For CaLi4CdGe2 (R-3m), which biaxial strain in the (0001) plane gives a density of 3.777 g/cm³? Within 0.009 g/cm³ is close enough. Calculations with PBE in GPAW will tell. The available settings are -2, -1, 0, +1 and +2 %. No others can be run.

Run one, at +2 %, returns 3.642 g/cm³.

So far the value is too low. Since stretching a crystal usually lowers its density, the search moves to +1 %. The result is 3.693 g/cm³.

Fit a straight line to the last two points. It meets the target at about −0.6 %. So the next run is at −1 %, the nearest setting, and gives 3.781 g/cm³.

This is within the tolerance, so the search ends.